For InP (zinc blende), which strain along [001] under uniaxial stress gives a uniaxial stress of 2.0 GPa? A result within 0.2 GPa counts. We find out with SCAN in VASP. Pick from -3, -1.5, +1.5 and +3 %. Those are the only settings we can run.

The first run, at -1.5 %, gives -0.9 GPa. With the value too low, we look to what we know: more stretching needs more tensile stress. This points to +1.5 %, which gives 1.2 GPa. Using a straight line through the last two runs, we expect the target near +2.6 %. The closest setting is +3 %, and it gives 2.1 GPa. This is close enough to the target of 2.0 GPa, and we stop after three runs.